Find the strain along [0001] under uniaxial stress for which the volume per atom of GaInP2 (P3m1) equals 22.85 Å³, within 0.01 Å³. The calculations use PBEsol and run in Quantum ESPRESSO. A calculation is possible at -1, -0.5, 0, +0.5 and +1 %, but at no other setting.

At 0 %, the first calculation gives 22.72 Å³.
We have a value that is too low. It is known that stretching a crystal usually gives it more volume. This points to +1 % as the next setting. That run gives 22.85 Å³.
This is within the tolerance, so the search ends.